# Crystals that contain sulfur screened by band gap

Task: among 14 crystals that contain sulfur, find one with a band gap of 2.73 eV, within 0.10 eV. The band gap is calculated one candidate at a time with DD-RSH-CAM in VASP 6.6.1. The crystal structures were relaxed beforehand with r2SCAN+D3(BJ). Known in advance, the mean atomic mass of each candidate is listed below:

| candidate | structure | mean atomic mass (u) |
|---|---|---|
| In4Se3S | P1 | 91 |
| GaS | R-3m | 51 |
| WTeS | R3m | 114 |
| CS2 | R-3c | 25 |
| Ga3InS4 | Cm | 57 |
| H5C9SClO | P-1 | 12 |
| WS2 | P6_3/mmc | 83 |
| InS | C2/m | 73 |
| H2C9S2N2Cl2 | P-1 | 16 |
| HfS2 | CdI2 type | 81 |
| In4SeS3 | P1 | 79 |
| PtSnS4 | P2/m | 74 |
| CSO | R3m | 20 |
| SnS2 | P6_3mc | 61 |

Among crystals that contain sulfur, those with a higher mean atomic mass mostly have a smaller band gap, according to earlier results. The choice follows that.

1. Starting with In4Se3S gives 1.76 eV.
2. To bring the value up, the next candidate has a lower mean atomic mass: PtSnS4 (74 u). It returns 1.75 eV.
3. Against the tendency, PtSnS4 landed further from the target. Clearly mean atomic mass alone does not decide. To bring the value up, the next candidate has a lower mean atomic mass: Ga3InS4 (57 u). It returns 2.57 eV.
4. Linear estimate from the last two results: a mean atomic mass near 54 u. Of the remaining candidates, GaS, at 51 u, comes nearest. Result: 2.67 eV.

This is the crystal that was looked for.